# Crystals that contain magnesium: search by effective hole mass

This section searches 11 crystals that contain magnesium for an effective hole mass of 0.914 mₑ within 0.040 mₑ, calculating one candidate after another with r2SCAN+D3(BJ) in VASP. For each candidate, the band gap is available from earlier calculations. The values are these:

```
candidate,structure,band gap (eV)
MgGeN2,Pna2_1,3.3
Mg3H4O5,P-3m1,4.9
Mg3PbSe2S2,Cmmm,1.7
MgSnO2,Imma,2.0
MgGeAs2,Pna2_1,1.3
Mg4ZnHgAs4,P3m1,0.4
MgH2O2,P-3m1,5.4
MgSiAs2,I-42d,1.5
CaMg2Bi2,P-3m1,1.0
MgCd5Se3S3,P3m1,1.4
MgSn5O6,Cm,0.9
```

For crystals that contain magnesium, earlier results indicate that the effective hole mass is mostly larger where the band gap is larger. The search uses this as a guide.

MgSiAs2 is calculated first. Its effective hole mass is 0.263 mₑ.

Too low. Next: Mg3H4O5, with a larger band gap (4.9 eV). Result: 1.276 mₑ.

A straight line through the last two results puts the target at a band gap of about 3.7 eV. Of the crystals left, MgGeN2 comes nearest, with 3.3 eV, and gives 0.599 mₑ.

The closest result, 0.599 mₑ, belongs to MgGeN2. According to the results and the rule that guided the search, the wanted crystal should have a band gap of at least 3.3 eV and at most 4.9 eV. Since no untried candidate lies in this range, the search ends here, after three runs.